**Finding a crystal among crystals of three elements that has the wanted mean nearest-neighbour distance**

This entry follows a search through 14 crystals of three elements for a mean nearest-neighbour distance of 2.63 Å, within 0.03 Å. Each candidate is calculated in turn with PBEsol, using VASP. The mean atomic mass is already known for every candidate and is listed below.

```json
[
  {"candidate": "In2BN3 (P3m1)", "mean atomic mass (u)": 47},
  {"candidate": "HgGeSe (P2_1/m)", "mean atomic mass (u)": 117},
  {"candidate": "Zn2CuO3 (I4/mmm)", "mean atomic mass (u)": 40},
  {"candidate": "NiPdSi (Amm2)", "mean atomic mass (u)": 64},
  {"candidate": "CdSnO3 (R3c)", "mean atomic mass (u)": 56},
  {"candidate": "Mn3Zn4Cu (Cmmm)", "mean atomic mass (u)": 61},
  {"candidate": "HfRuB (P-62m)", "mean atomic mass (u)": 97},
  {"candidate": "AgTcO4 (I4_1/a)", "mean atomic mass (u)": 45},
  {"candidate": "LiH2N (Fddd)", "mean atomic mass (u)": 6},
  {"candidate": "Nb2InC (P6_3/mmc)", "mean atomic mass (u)": 78},
  {"candidate": "Hf3NbC4 (Pm-3m)", "mean atomic mass (u)": 85},
  {"candidate": "Al6PdPt5 (C2/m)", "mean atomic mass (u)": 104},
  {"candidate": "Zr3Hf2N5 (C2/m)", "mean atomic mass (u)": 70},
  {"candidate": "CoNi3Pd2 (C2)", "mean atomic mass (u)": 75}
]
```

The choice is guided by earlier results for crystals of three elements, where the mean nearest-neighbour distance is mostly larger when the mean atomic mass is higher. First up is NiPdSi. Its mean nearest-neighbour distance comes out at 2.34 Å. Too low. We move to a higher mean atomic mass and try Hf3NbC4 (85 u), which gives 2.28 Å. The rule of thumb fails for Hf3NbC4, whose result is further from the target. So the mean atomic mass alone isn't enough, and the search continues. Since that is too low, we pick HgGeSe, whose mean atomic mass is higher at 117 u. Its result is 2.67 Å. Going by a linear estimate through the last two results, the target needs a mean atomic mass of about 114 u. Next is Al6PdPt5, closest at 104 u, which gives 2.62 Å. So this is the crystal we were looking for.